The aim is to find, among 11 crystals of space group Imm2 that contain arsenic, one with a band gap of 0.55 eV to within 0.06 eV. Each candidate was calculated in turn with PBE+D3(BJ) in VASP 6.6.1. The crystal structures had been relaxed beforehand with PBEsol. The candidates with their known mean atomic mass:

```
candidate    mean atomic mass (u)
AlGa2SbAs2                  73.01
Al2InSbAs2                  73.40
AlGa2As2N                   55.05
Al3GaInAs5                  64.01
Ga2In3SbAs4                 90.54
Al2GaSb2As                  73.69
AlGaInAs3                   72.72
Al3As2P                     43.63
GaIn2As3                    87.35
Al2GaAs3                    58.08
Al2BSbAs2                   56.06
```

For crystals of space group Imm2 that contain arsenic, earlier results show that a higher mean atomic mass mostly goes with a smaller band gap. The choice of candidate follows this. The search starts with GaIn2As3, giving 0.00 eV. Below the target, hence a lower mean atomic mass: AlGaInAs3, with 72.72 u, gives 0.51 eV. This crystal matches the target of 0.55 eV, and the search stops.